Setting the mean nearest-neighbour distance of Bi2Te3 (single layer) by varying the share of Te replaced by S

We look for the share of Te replaced by S that brings the mean nearest-neighbour distance of Bi2Te3 (single layer) to 2.796 Å, allowing a tolerance of 0.010 Å. The calculations use PBE in VASP 6.6.1. Calculations are available only at 0, 16.7, 50, 83.3 and 100 %, so the answer has to be one of these settings.

Starting at 0 %, we find 3.120 Å.

The first run used a setting at the end of the available range, and its result was too high. Only settings on one side therefore remain, and the next to try is 16.7 %, which gives 3.011 Å.

Drawing a straight line through the last two results, we expect the target near 50 %. We therefore run at 50 %, the closest available setting, and obtain 2.876 Å.

From a straight line through the two latest points, the target should lie at roughly 70 %. A run at 83.3 %, the nearest setting to this, yields 2.821 Å.

A linear estimate based on the last two results gives about 98 %. The closest setting available is 100 %, and there the result is 2.796 Å.

The result is therefore acceptable and no further runs are needed.